**A search over the biaxial strain in the (001) plane for a target minimum direct gap of GaIn3P4 (Amm2)**

This search targets a minimum direct gap of 1.379 eV (within 0.002 eV) for GaIn3P4 (Amm2) by varying the biaxial strain in the (001) plane. All runs use GLLB-SC in GPAW 26.7.0. The geometries come from an earlier relaxation with PBEsol, not from the method used for the properties. Calculations were feasible at -1.5, -0.75, 0, +0.75 and +1.5 % and at no other setting.

My first run, at +1.5 %, gives 1.230 eV.

My first result, obtained at one limit of the settings, was below the target. With only one direction left to explore, I ran +0.75 % next and obtained 1.340 eV.

Since the previous step went the right way but not far enough, the next run is at 0 %. The result is 1.367 eV.

The change was in the right direction yet too small. I move further, to −0.75 %, and obtain 1.375 eV.

Moving on in the same direction to −1.5 %, since the last step fell short, I find 1.379 eV.

This matches the target of 1.379 eV within the tolerance, so I stopped the search after five runs.